For MnFeP2O6 (R3), the question is which biaxial strain in the (0001) plane gives a volume per atom of 15.26 Å³ within 0.02 Å³. It is answered with PBE calculations, run in Quantum ESPRESSO. For this question the available settings are -1.5, -1, -0.5 and 0 %. No other values can be computed.

A first run is made at -0.5 %. It gives 15.53 Å³. Here the value is too high, and stretching a crystal usually gives it more volume. This points to -1.5 % as the next setting, which yields 15.25 Å³. This is within the tolerance of the target, so the search ends after two runs. By interpolation between the runs, the setting for exactly 15.26 Å³ is about -1.464 %.